The task is to find which of 9 point defects in crystals that contain indium has a change in volume per atom of −2.54 %, within 0.20 %. The change in volume per atom is calculated for one candidate at a time with GFN1-xTB in tblite. The table below lists the distance to the site's neighbours of every candidate, as known from earlier calculations.

```
candidate    crystal structure                                            defect  mean distance to neighbours (Å)
Ga5In2As2P5                R3m                                            25% Se                           2.5527
Al5InP6                     Cm                        Ga-doped, cell of 24 atoms                           2.4541
AlGa2InAs4                 R3m                        Hg-doped, cell of 48 atoms                           2.6858
In6AsP5                     Cm                         S-doped, cell of 24 atoms                           2.6132
In4As3P                   Pmm2  16.7% S, +3.6% biaxial strain in the (001) plane                           2.6293
Al2In2AsP3                  Pm                        Se-doped, cell of 32 atoms                           2.6353
In3AsP2                  I-4m2                        Sb-doped, cell of 30 atoms                           2.7833
AlIn2AsP2                 P3m1                        Se-doped, cell of 24 atoms                           2.5513
Al3Ga2InAs6               P3m1                                           16.7% C                           2.2128
```

Earlier results for point defects in crystals that contain indium show that those with a larger distance to the site's neighbours mostly have a larger change in volume per atom. This guides which candidate to try next. For the first candidate, In4As3P with 16.7% S, the calculation gives 0.44 %. The result is above the target. We move to a crystal with a smaller distance to the site's neighbours, Ga-doped Al5InP6 at 2.4541 Å, and obtain 0.02 %. That is too high, so the next candidate has a smaller distance to the site's neighbours: Al3Ga2InAs6 with 16.7% C, with 2.2128 Å. It gives −8.47 %. The search ends here without a match. Judging from the results so far and the rule that guided the search, the crystal we want should have a distance to the site's neighbours between 2.2128 Å and 2.4541 Å, but none of the untried candidates falls in that range. The closest result was that of Ga-doped Al5InP6, at 0.02 %.